There are 12 candidates, all crystals that contain cobalt. The goal is a net spin moment per atom of 1.5 μB, with a tolerance of 0.1 μB. Calculations use r2SCAN in VASP 6.6.1, one crystal at a time. These calculations start from structures relaxed with PBE. Earlier calculations give the density of states near the Fermi level of each candidate:

| candidate | DOS within 0.2 eV of the Fermi level (states/eV per atom) |
|---|---|
| CoPdPt (P3m1) | 0.92 |
| TiAlCo2 (P4/mmm) | 0.31 |
| MnFe3CoPt3 (P-4m2) | 0.58 |
| Co7Cu (P4/mmm) | 0.69 |
| Al3CoPtRu (P4mm) | 0.29 |
| YCoPb5 (P4/mmm) | 0.52 |
| LuFeCoO4 (R3m) | 0.32 |
| Al3Co (R-3m) | 0.38 |
| MnCoNiGe (F-43m) | 0.26 |
| MnFe2Co7 (P3m1) | 0.77 |
| Co3Au5 (P4mm) | 0.53 |
| Fe2CoPt (R3m) | 0.53 |

Among crystals that contain cobalt, a higher density of states near the Fermi level mostly goes with a larger net spin moment per atom. Earlier results show this. The choice of candidate follows it. The search starts with LuFeCoO4. The result is 1.1 μB. This undershoots. The search turns to Al3Co, whose density of states near the Fermi level is higher at 0.38 states/eV per atom. The result is 0.2 μB. The result for Al3Co moved away from the target. This goes against the rule of thumb. The density of states near the Fermi level alone does not decide the outcome. Since the result is below the target, a crystal with a higher density of states near the Fermi level comes next. MnFe2Co7, at 0.77 states/eV per atom, gives 2.1 μB. By a linear estimate, the target lies near a density of states near the Fermi level of 0.65 states/eV per atom. The next candidate is Co7Cu (0.69 states/eV per atom), the closest left. It gives 1.6 μB. This is the crystal that was looked for. The search took four runs.